Fe6Ni5Pt (P4/mmm): strain along [110] under uniaxial stress required for a target uniaxial stress

Runs with PET-OMat-S in UPET 0.3.1 are used to locate the strain along [110] under uniaxial stress at which the uniaxial stress of Fe6Ni5Pt (P4/mmm) equals 1.0 GPa, within 0.2 GPa. Only the following settings are open for runs: -1.6, -0.8, +0.8 and +1.6 %.

Starting at -1.6 %, the result is -1.2 GPa.

So far the value is too low. The next run uses -0.8 %, chosen because more stretching needs more tensile stress. It gives -0.9 GPa.

Not yet far enough. Continuing in the same direction to +0.8 % gives 1.0 GPa.

The target was 1.0 GPa, and this result is within tolerance. Done.